The task: find the pressure at which NaCl (rock salt) has a band gap of 6.246 eV, to within 0.030 eV. Each run is an SCAN calculation in GPAW. Only the settings 0, 1, 2, 3 and 4 GPa are available for runs.

The search begins at 0 GPa, which gives 5.971 eV.

The first result, taken at an end of the range, was too low. That leaves settings on one side only, so we go on with 1 GPa, which yields 6.115 eV.

A straight line through the last two runs reaches the target at about 1.9 GPa. The nearest available setting is 2 GPa, which gives 6.253 eV.

This meets the target within the tolerance, and the search ends.